Which of these 9 crystals of space group C222 has a minimum optical phonon frequency of 60 cm⁻¹, within 3 cm⁻¹? We find out by running PET-OMAD-S in UPET on one candidate at a time.

We start with what we have, the mean atomic mass of every candidate:

```
candidate     mean atomic mass (u)
Al8Cu3Ir                     49.89
TiV2Si6                      35.36
Hf2TiSi6                     63.71
Ga4Cu2AsPSe4                 68.98
TiTa2Si6                     64.25
TiNb2Si6                     44.69
AlIn4SbAs6                   88.13
ZrHf2MoSi8                   64.07
Ga6SbAsP4                    61.58
```

Earlier results for crystals of space group C222 show that those with a higher mean atomic mass mostly have a lower minimum optical phonon frequency. We use that to pick which candidate to try.

We begin with Hf2TiSi6 and get 89 cm⁻¹.

That is too high, so we pick a crystal with a higher mean atomic mass: Ga4Cu2AsPSe4, at 68.98 u, which gives 60 cm⁻¹.

With 60 cm⁻¹, Ga4Cu2AsPSe4 meets the target of 60 cm⁻¹, and we stop.